Target: a density of 3.398 g/cm³, within 0.500 g/cm³, for one of 12 crystals of space group F-43m. Calculations are done one at a time with PBEsol in VASP 6.6.1.

Listed below is the mean atomic mass of every candidate, known in advance.

```
candidate,mean atomic mass (u)
CsKMnH6,25.89
BaSrMgTeO6,47.28
SrCaTaAlO6,43.16
BeWO4,42.81
TaNbCr4,80.31
InAgAu2,154.16
Be5Co,17.33
LuZrPt4,174.42
CdPtRhBi,154.84
AgAu2Pt,174.22
CaZrNbPbO6,52.74
ErYInCd,120.85
```

Choice of candidate uses a trend from earlier results: among crystals of space group F-43m, those with a higher mean atomic mass mostly have a higher density. Beginning with CsKMnH6 gives 2.503 g/cm³. To bring the value up, SrCaTaAlO6 is chosen (mean atomic mass 43.16 u, higher). Result: 6.221 g/cm³. The result is above target. Next comes BeWO4, whose mean atomic mass is lower at 42.81 u, and it gives 3.546 g/cm³. Match found. The search ends with this crystal.